The task is to find which of 12 sheets that contain platinum has a band gap of 1.361 eV, within 0.060 eV. We calculate the band gap for one candidate at a time with LDA in SIESTA. From earlier calculations we already know the mean nearest-neighbour distance of every candidate. The values are collected here:

```
candidate	form	mean nearest-neighbour distance (Å)
PtSnSe3S	single layer	2.49
Pt3Te2Se4	single layer	2.57
PtSeS	single layer	2.41
PtTe	3 layers	2.61
Pt2TeSe3	2 layers	2.56
PtTeSe	single layer	2.60
PtSnTe2S2	single layer	2.54
Pt3SnSe6S2	single layer	2.47
Pt2Se3S	single layer	2.44
PtO2	single layer	2.02
PtSn3Se6S2	single layer	2.54
Pt2SnSe3S3	single layer	2.44
```

The choice is guided by what earlier results show for sheets that contain platinum: where the mean nearest-neighbour distance is larger, the band gap is mostly smaller.

The first candidate is Pt3Te2Se4, and its band gap comes out as 0.000 eV.

We are below the target. The next crystal, PtSeS, has a smaller mean nearest-neighbour distance (2.41 Å) and gives 1.380 eV.

Its value is close enough to 1.361 eV, which makes it the crystal we wanted. The search took two runs.